## Worked example: the pressure at which SnBr4 (P2_1/c) reaches a given mean nearest-neighbour distance

Worked exercise: using r2SCAN+D3(BJ) in VASP, determine the pressure for which the mean nearest-neighbour distance of SnBr4 (P2_1/c) equals 2.4370 Å to within 0.0010 Å. Runs are available at 0, 2, 4 and 6 GPa only, so the answer must be sought among these settings.

Starting at 0 GPa, the result is 2.4547 Å.

Our value is too high at this stage. Since pressure usually brings the atoms closer together, the next setting to try is 4 GPa, and it gives 2.4368 Å.

This meets the target of 2.4370 Å within the tolerance, and the search ends after two runs.

By interpolation between the runs made, the value would equal 2.4370 Å at roughly 3.96 GPa.